Among 15 crystals of space group P-6m2, the search looks for a maximum zone-centre phonon frequency without LO shift of 685 cm⁻¹, within 30 cm⁻¹. Each candidate is calculated in turn with PET-OMat-S in UPET 0.3.1.

Known mean atomic masses of the candidates:

\begin{tabular}{lr}
\hline
candidate & mean atomic mass (u) \\
\hline
RbTl6Au4 & 190.9 \\
InB3N4 & 25.4 \\
Sc2Ni2I3N3 & 63.0 \\
TaNb2P3 & 76.6 \\
Ti3CrN4 & 31.5 \\
NbWB4 & 53.3 \\
Sc2TlBi3 & 153.5 \\
Fe2PI & 67.4 \\
Nb4CrC2N3 & 49.0 \\
ZrHfInC & 99.1 \\
WMoSb2 & 130.8 \\
Ru2SiSn & 87.2 \\
In2Co2AgAu & 108.7 \\
Co7Ir & 75.6 \\
Be3InAs2P & 46.1 \\
\hline
\end{tabular}

Earlier results for crystals of space group P-6m2 show that those with a higher mean atomic mass mostly have a lower maximum zone-centre phonon frequency without LO shift. This guides the choice here.

First: TaNb2P3, with a maximum zone-centre phonon frequency without LO shift of 394 cm⁻¹. To bring the value up, InB3N4 follows, whose mean atomic mass of 25.4 u is lower. Result: 1228 cm⁻¹. Joining the last two results by a straight line points to a mean atomic mass of about 58.7 u. Among the rest, Sc2Ni2I3N3, at 63.0 u, is closest. Its result is 423 cm⁻¹. A linear estimate gives a mean atomic mass of about 50.8 u. The closest remaining candidate is Nb4CrC2N3, at 49.0 u, with 676 cm⁻¹. With this result the search is complete: this crystal meets 685 cm⁻¹.